For Co3IrSi4 (R3), the biaxial strain in the (0001) plane that gives a volume per atom of 11.32 Å³ within 0.02 Å³ is determined with MACE-MPA-0, using MACE 0.3.16. Runs are possible only at the following settings: -3, -2, -1 and 0 %.

The initial calculation is performed at 0 % and yields 11.47 Å³. Because stretching a crystal usually gives it more volume, and the value so far is too high, the search was moved to -1 %. A value of 11.33 Å³ was found. The target of 11.32 Å³ is thereby met within the tolerance. No further runs are needed.